Searching crystals of space group P4/nmm that contain arsenic for a target formation energy

We have 11 crystals of space group P4/nmm that contain arsenic and want the one whose formation energy is −0.679 eV/atom, within 0.020 eV/atom. Each candidate gets its own PET-OMAD-S calculation in UPET 0.3.1, one after another. Each candidate's volume per atom is already known from earlier calculations, and the table below lists them:

\begin{tabular}{lr}
\hline
candidate & volume per atom (Å³) \\
\hline
SrAu2As2 & 21.561 \\
TaSiAs & 15.841 \\
ScCuAs2 & 16.357 \\
YCuAs2 & 18.100 \\
YCuAsP & 17.184 \\
LaCuAs2 & 20.292 \\
ZrCuSiAs & 15.739 \\
Cu2As & 13.743 \\
SrPd2As2 & 19.552 \\
LiBeAs & 14.103 \\
LaIr2As2 & 18.445 \\
\hline
\end{tabular}

We lean on earlier results for crystals of space group P4/nmm that contain arsenic here, which show that those with a larger volume per atom mostly have a lower formation energy. Beginning with LiBeAs, we get a formation energy of −0.499 eV/atom. The result is too high, so a crystal with a larger volume per atom comes next: ZrCuSiAs, with a volume per atom of 15.739 Å³. It gives −0.688 eV/atom. So ZrCuSiAs is our answer, at −0.688 eV/atom against a target of −0.679 eV/atom, found in two runs.